**Finding the pressure that gives TaN (WC type) the wanted density**

At which pressure does the density of TaN (WC type) reach 15.22 g/cm³, within 0.03 g/cm³? I answer this question with MS2 calculations in VASP. The settings at which I am able to carry out runs are 0, 3, 6 and 12 GPa.

At 0 GPa the calculation gives 15.14 g/cm³. My result is too low at this point. Since pressure raises the density, the next setting should be 6 GPa. It gives 15.39 g/cm³. From the last two runs, a straight line suggests about 1.9 GPa. I take 3 GPa, the nearest available setting, which gives 15.27 g/cm³. I have to stop here without a setting that works. The target, 15.22 g/cm³, falls between the results for 0 GPa and 3 GPa, and these are adjacent settings. The nearer result belongs to 3 GPa (15.27 g/cm³). Linear interpolation gives about 1.8 GPa for the target.